Screening crystals of four elements by minimum direct gap

Goal: a minimum direct gap of 2.44 eV, within 0.20 eV, among 12 crystals of four elements. Candidates are calculated singly with GLLB-SC in GPAW. All calculations start from structures that had been relaxed with PBEsol.

Each candidate comes with its mean atomic mass, which is already known:

```
candidate           mean atomic mass (u)
Mg2SiGeN4 (P2_1)                    25.7
SiGeSnN4 (Cm)                       39.4
YScGaN3 (P3m1)                      40.9
Be2Cd4Te5Se (Pmm2)                  98.7
Al2InBN4 (P-42m)                    29.5
ZrHf2TiO8 (Pm)                      52.0
ZrTiSn2O6 (P4/mmm)                  47.3
AlGa2As2P (Imm2)                    57.9
YGa4InN6 (P3m1)                     47.2
Al6Sb3As2P (Cm)                     59.0
Sc2TiSiO7 (Cm)                      25.3
Al2InAs2P (P3m1)                    58.3
```

Guide for the search: in earlier results for crystals of four elements, a higher mean atomic mass mostly came with a smaller minimum direct gap.

The first candidate is Al2InBN4, with a minimum direct gap of 3.40 eV. The result is too high. With a higher mean atomic mass of 39.4 u, SiGeSnN4 is next and gives 2.37 eV. That meets the tolerance. The search ends here after two runs.